Locating the share of Nb replaced by W that yields a desired lattice parameter c for TaNbC2 (P-6m2)

Using Quantum ESPRESSO with PBEsol, we search for the share of Nb replaced by W that brings the lattice parameter c of TaNbC2 (P-6m2) to 5.6944 Å within 0.0010 Å. The accessible settings are restricted to 0, 33.3, 66.7 and 100 %.

Starting from 66.7 %, the calculation gives 5.7047 Å. The value is too high. To learn which way to move, a second run at 33.3 % is made, giving 5.7111 Å. The wrong direction was taken, so the next run lies on the other side, at 100 %. It gives 5.6943 Å. The result is close enough to the target of 5.6944 Å, so no further runs are needed.